Calculations with PET-OMAD-S, run in UPET 0.3.1, were used to find the share of Ag replaced by Na that brings the Poisson's ratio of AgCl (rock salt) to 0.35, allowing a deviation of 0.01. Calculations for this entry are available only at 0, 25, 50 and 100 %.

The first run, at 0 %, gives 0.43.

Too high at the extreme setting, so the next run moves inward. At 50 % the result is 0.35. The value is close enough to the target of 0.35, which ends the search after two runs.